### Locating a desired work function among films with (110) faces that contain ruthenium

This search covered 10 films with (110) faces that contain ruthenium and sought a work function of 4.885 eV, within 0.010 eV. Each candidate was calculated individually with PBEsol using VASP.

Values of the mean nearest-neighbour distance from earlier calculations were available for all candidates and are given below.

| candidate | crystal structure | film | mean nearest-neighbour distance (Å) |
|---|---|---|---|
| MgZrInRu(110) | P4mm | 6.9 Å | 2.75 |
| Fe2NiRu(110) | P4/mmm | 6.3 Å | 2.43 |
| Ni2IrRuSi4(110) | – | 8 Å, Ir at the surface | 2.44 |
| TaAlRu2(110) | P4/mmm | 6.5 Å | 2.59 |
| Al2NiRu(110) | P4/mmm | 8.4 Å | 2.48 |
| AlGaRu2(110) | P4/mmm | 8.4 Å | 2.56 |
| Al4CoRh2Ru(110) | P4mm | 8.3 Å | 2.49 |
| Fe3Ni5Ru2(110) | – | 9 Å, Ru at the surface | 2.45 |
| Fe2PdRu(110) | P4/mmm | 8.4 Å | 2.52 |
| TaNbRu2(110) | P4/mmm | 6.4 Å | 2.64 |

Earlier results for films with (110) faces that contain ruthenium showed that those with a larger mean nearest-neighbour distance mostly had a smaller work function. This trend guided the choice of candidates.

The search started with Fe2PdRu(110) and obtained 4.838 eV.

To raise the result, we selected Al4CoRh2Ru(110), whose mean nearest-neighbour distance of 2.49 Å was smaller, and obtained 4.861 eV.

A linear estimate from the last two results indicated a mean nearest-neighbour distance of about 2.46 Å. The nearest remaining candidate, Fe3Ni5Ru2(110) (2.45 Å), yielded 4.976 eV.

Drawing a straight line through the last two results gave an estimated mean nearest-neighbour distance of about 2.48 Å. The closest remaining candidate was Al2NiRu(110), with 2.48 Å, which gave 4.871 eV.

The interval from 2.45 Å to 2.48 Å in mean nearest-neighbour distance was indicated by the results and the search rule as the location of the wanted crystal. No untried candidate lay within it, so the search was closed. The closest computed value was that of Al2NiRu(110), 4.871 eV.